Which of 10 crystals that contain potassium has a longitudinal speed of sound of 5.54 km/s, within 0.10 km/s? To answer this, PET-OMat-S+D3(BJ) calculations are run in UPET on one candidate after another. The mean nearest-neighbour distance of each candidate, known from earlier calculations, is listed in the table below.

| candidate | structure | mean nearest-neighbour distance (Å) |
|---|---|---|
| K2CuCl4 | P4/mmm | 2.5436 |
| KAgBr2 | P4/mmm | 3.0503 |
| K8SnPbI12 | P2/m | 3.3451 |
| K2MgSnF6 | C2/m | 2.2659 |
| K2S | antifluorite | 3.1783 |
| KMnF3 | cubic perovskite | 2.2932 |
| CsKSe3 | Cm | 2.8313 |
| K2MgFeF6 | C2/m | 2.1782 |
| K8SeS3 | Pm-3m | 3.1990 |
| K2SnBr6 | Fm-3m | 2.8748 |

Among crystals that contain potassium, earlier results show that those with a larger mean nearest-neighbour distance mostly have a lower longitudinal speed of sound. This trend guided the choice of candidates.

As a starting point, CsKSe3 is calculated, giving a longitudinal speed of sound of 2.50 km/s. This is too low, so a crystal with a smaller mean nearest-neighbour distance is tried next: K2MgFeF6, whose mean nearest-neighbour distance is 2.1782 Å. It gives 5.47 km/s. Since this lies within the tolerance, the crystal in question is the one sought, and the search stops after two runs.